### How the volume per atom of Ga5Co2Ru3 (R-3m) depends on biaxial strain in the (0001) plane: status of the search

I am looking for the biaxial strain in the (0001) plane at which the volume per atom of Ga5Co2Ru3 (R-3m) comes to 13.04 Å³ (within 0.04 Å³), using PBE in CP2K. I can only run calculations at the following settings: -1.5, 0, +1.5 and +3 %.

I started at 0 %, which gives 13.25 Å³.

The value so far was too high. Since stretching a crystal usually gives it more volume, I moved to -1.5 %, on the side this points to, and obtained 13.05 Å³. This result lies within the tolerance, and I ended the search at this point.